On the pressure required for a given elastic constant C12 of Ru (hcp)

The task is to find the pressure at which the elastic constant C12 of Ru (hcp) reaches 189.08 GPa, within 1.00 GPa. This is answered by calculations with PET-OMAD-S in UPET 0.3.1. The settings for which runs can be made are limited to 0, 3, 6 and 9 GPa. Values between or beyond these cannot be calculated.

At 0 GPa, the first calculation yields 177.07 GPa.

The first run, at the extreme setting, gave a value that was too low, which leaves only one direction open. The run at 6 GPa comes next and yields 189.69 GPa.

The target is thus met within the tolerance, and the search concludes after two runs.